Among 9 crystals of four elements, we look for an effective hole mass of 0.79 mₑ, within 0.04 mₑ. One candidate at a time, PBE calculations in VASP give the effective hole mass.

Previous calculations supply the band gap for all candidates. We list them here.

| candidate | structure | band gap (eV) |
|---|---|---|
| Mg4Te2SeS | P4/mmm | 0.817 |
| SrMgZnN2 | P2/c | 1.047 |
| ScAlGa4N6 | P3m1 | 2.192 |
| Ge4SnTe4S | Cm | 0.392 |
| YTlSeO | Pmm2 | 0.525 |
| BaHgGeSe4 | Ama2 | 1.355 |
| Li2TaNbO6 | C2/c | 3.841 |
| ScAlBr2Cl4 | P-1 | 2.073 |
| Cs2SnICl5 | I4mm | 1.687 |

The choice of candidates follows earlier results for crystals of four elements, in which those with a larger band gap mostly show a larger effective hole mass. The first candidate is SrMgZnN2, and its effective hole mass comes out as 0.36 mₑ. The result is too low. Next comes ScAlBr2Cl4, whose band gap is larger at 2.073 eV, and it yields 1.13 mₑ. A straight line through the last two results puts the target at a band gap of about 1.620 eV. Of the crystals left, Cs2SnICl5 comes nearest, with 1.687 eV. It gives 1.27 mₑ. For Cs2SnICl5, the value goes the wrong way, which shows that the band gap is not all that counts. We need a lower result, so we take BaHgGeSe4, with a smaller band gap of 1.355 eV. The calculation gives 0.81 mₑ. That makes this crystal the one we want, and we stop here.